The shear modulus of 11 crystals of space group P4/mmm is calculated one by one with SevenNet-l3i5 in SevenNet 0.13.0 until one comes to 99 GPa within 3 GPa. Known volume per atom of the candidates, from earlier calculations:

```
candidate  volume per atom (Å³)
Co2NiCu3                 11.394
HfVCN                    10.853
Cu7Ir                    12.317
Mn2ZnCdO4                11.818
CoPtSi4                  14.266
MgZnCd4N4                15.492
Sr2NbAsO6                13.617
TiPbSeO2                 16.716
Mn6GeSn                  13.538
Y2TiAlO6                 11.009
Ba2TaRuO6                13.798
```

Among crystals of space group P4/mmm, a larger volume per atom has mostly gone with a lower shear modulus in earlier results. The choice of the next candidate relies on this, within crystals of space group P4/mmm only. A first calculation for CoPtSi4 yields 35 GPa. Below target, so a smaller volume per atom is needed. Y2TiAlO6, at 11.009 Å³, gives 76 GPa. The result falls short of the target. Next is HfVCN, whose volume per atom is smaller at 10.853 Å³, and it gives 155 GPa. The search did not find the wanted crystal. Its volume per atom should fall between 10.853 Å³ and 11.009 Å³, going by the rule followed and the results from three runs. No candidate left untried lies in that interval. The closest result was for Y2TiAlO6, with 76 GPa.